Band gap of Na2BiSbO6 (R3) as a function of biaxial strain in the (0001) plane

Using PBE+D3 in Quantum ESPRESSO 7.5, runs at several settings of the biaxial strain in the (0001) plane are made until the band gap of Na2BiSbO6 (R3) lies within 0.010 eV of 1.840 eV. Before these calculations, all structures had been relaxed with r2SCAN. The available settings are limited to -1, -0.5, 0, +0.5 and +1 %.

The search begins at 0 %, with a result of 1.764 eV. This is too low, and one run does not show in which direction to go, so a second run is made at -1 %. It gives 1.909 eV. The last two runs, joined by a straight line, point to about -0.52 %. At -0.5 %, the nearest available setting, the result is 1.839 eV. This meets the target of 1.840 eV within the tolerance, and no further runs are needed.